The aim is a density of 3.666 g/cm³, within 0.200 g/cm³, among 11 crystals that contain niobium. Each candidate gets its own PET-OMat-S calculation in UPET 0.3.1.

Known mean atomic mass for all candidates:

```
candidate            mean atomic mass (u)
TiNb3C2 (Cm)                           58
Nb3AlCN3 (Pmm2)                        45
Nb5C2N3 (P-6m2)                        53
Nb4CoP (P4/mcc)                        77
HfNb2O6 (C222)                         51
TiNbCo2Si2 (P2_1/m)                    52
Li4ScNbN4 (P2/m)                       22
TaNbAl6 (C2/m)                         54
TaNb3CN3 (Pmm2)                        64
HfNbSi2 (R-3m)                         82
TiNb2N3 (P2/m)                         46
```

Guiding the choice: in earlier results for crystals that contain niobium, those with a higher mean atomic mass mostly had a higher density. The search starts with Nb4CoP, whose density comes out at 8.055 g/cm³. With the value too high, Nb3AlCN3 comes next for its lower mean atomic mass of 45 u, and it gives 7.001 g/cm³. The result lies above the target, so the search moves to a lower mean atomic mass. Li4ScNbN4, at 22 u, gives 3.780 g/cm³. That matches the target within tolerance, and the search ends with this crystal.